The question is which strain along [0001] under uniaxial stress brings the transverse strain of HfB2 (P6/mmm) to 0.172 %, with a tolerance of 0.030 %. It is answered with optB88-vdW calculations in CP2K 2026.2. The available settings are limited to -1.6, -0.8, +0.8 and +1.6 %.

A first run at -1.6 % yields 0.311 %.

The value so far is too high. Since a crystal that is stretched in one direction usually shrinks across it, the next setting is -0.8 %, which gives 0.153 %.

This run is within the tolerance. No further settings are tried.